### Searching among crystals of space group I4/mmm for a particular mean nearest-neighbour distance

Among 9 crystals of space group I4/mmm, I looked for a mean nearest-neighbour distance of 2.387 Å to within 0.030 Å, calculating one candidate at a time with PBE in Quantum ESPRESSO. I started from the known mean atomic mass of each candidate:

| candidate | mean atomic mass (u) |
|---|---|
| Ca2SiO4 | 25 |
| TiHg2O4 | 73 |
| NbMo4 | 95 |
| MnCo2Ni | 58 |
| Sn5Te4S | 114 |
| MgInNi2 | 64 |
| Cs2HgPdCl6 | 79 |
| Cu5Br4Cl | 67 |
| NaCuO | 34 |

To pick the next candidate, I leaned on a pattern seen in earlier results for crystals of space group I4/mmm: where the mean atomic mass is higher, the mean nearest-neighbour distance is mostly larger as well.

1. I began with NbMo4 and got 2.657 Å.
2. Since the value is too high, I chose TiHg2O4, with a mean atomic mass of 73 u, which is lower. The result is 2.014 Å.
3. A linear estimate points to a mean atomic mass of roughly 86 u. Among the remaining crystals, Cs2HgPdCl6 is closest at 79 u, and its result is 2.647 Å.

After three runs, the search ends without a match. Going by the results so far and the rule I used to steer the search, the crystal I was after should have a mean atomic mass between 73 u and 79 u. Yet none of the candidates I had not tried falls in that range. The closest I came was Cs2HgPdCl6, at 2.647 Å.